This section locates, by PBEsol calculations in the unnamed plane-wave code, the biaxial strain in the (100) plane for which the density of AlCuTe2 (I-42d) equals 5.291 g/cm³ within 0.010 g/cm³. Calculations are available only at -3, -1.5, 0, +1.5 and +3 %.

At -1.5 %, the first calculation yields 5.419 g/cm³. It is known that stretching a crystal usually lowers its density. As the result was too high, the search moved to +1.5 % and obtained 5.286 g/cm³. With this, the search for 5.291 g/cm³ is complete after two runs. An interpolation between the runs puts the setting for exactly 5.291 g/cm³ at about +1.39 %.